## Finding the pressure at which ZrTiSi2 (Pmm2) reaches a wanted lattice parameter b

This search targets a lattice parameter b of 7.6498 Å (within 0.0050 Å) for ZrTiSi2 (Pmm2), varying the pressure. All runs use PBEsol in VASP. Runs can be performed at 0, 3, 6 and 9 GPa, but not at any intermediate setting.

Starting at 3 GPa, we obtain 7.6655 Å. The value we have is too high, and pressure usually shortens the lattice parameters. This places the next run at 9 GPa, which returns 7.6186 Å.

By a linear estimate the target lies near 5.0 GPa. The nearest setting we can use is 6 GPa, which gives 7.6413 Å. No available setting meets the tolerance. The neighbours 3 GPa and 6 GPa bracket the target of 7.6498 Å, and 6 GPa comes closest at 7.6413 Å. Linear interpolation puts the target near 4.9 GPa.